Question: at which pressure does the volume per atom of TiSi2 (Fddd) come to 12.900 Å³, within 0.050 Å³? I answer it with PBEsol calculations in the unnamed code. My choice is limited to 0, 3, 6 and 12 GPa.

First run, at 0 GPa: 13.792 Å³.

I need to correct a value that is too high. Given that pressure lowers the volume per atom, the setting to try is 6 GPa. It yields 13.295 Å³.

The last two points, joined by a straight line, put the target near 10.8 GPa. Closest available: 12 GPa. It gives 12.877 Å³.

That meets the target of 12.900 Å³, and I end the search.